We seek, among 12 crystals that contain nickel, one with a mean nearest-neighbour distance of 2.4882 Å (tolerance 0.0300 Å). Candidates are calculated one by one with PBEsol in VASP. The table gives the known mean atomic mass of each candidate.

```json
[
  {"candidate": "Ni2Cu (P-3m1)", "mean atomic mass (u)": 60.3},
  {"candidate": "Al4CoNiPt2 (Amm2)", "mean atomic mass (u)": 77.0},
  {"candidate": "Ni3PtMo4 (P4/mmm)", "mean atomic mass (u)": 94.4},
  {"candidate": "Co2NiPbO4 (P2/m)", "mean atomic mass (u)": 56.0},
  {"candidate": "VNi2PdGe2 (P4mm)", "mean atomic mass (u)": 70.0},
  {"candidate": "ZnNiO2 (R-3m)", "mean atomic mass (u)": 39.0},
  {"candidate": "Ni2SeS (R-3m)", "mean atomic mass (u)": 57.1},
  {"candidate": "Al8Co3NiCu3Pt (Pmm2)", "mean atomic mass (u)": 52.3},
  {"candidate": "In4Ni3Ag (Im-3m)", "mean atomic mass (u)": 92.9},
  {"candidate": "Ni5AgSn2 (Amm2)", "mean atomic mass (u)": 79.8},
  {"candidate": "CoNiB (Aem2)", "mean atomic mass (u)": 42.8},
  {"candidate": "NiAg9 (P-6m2)", "mean atomic mass (u)": 103.0}
]
```

Earlier results for crystals that contain nickel show that those with a higher mean atomic mass mostly have a larger mean nearest-neighbour distance. This guides the choice. First, ZnNiO2: 2.0950 Å. The result is too low, so a crystal with a higher mean atomic mass comes next: Al4CoNiPt2, with a mean atomic mass of 77.0 u. It gives 2.5132 Å. We have found the crystal matching 2.4882 Å, after two runs.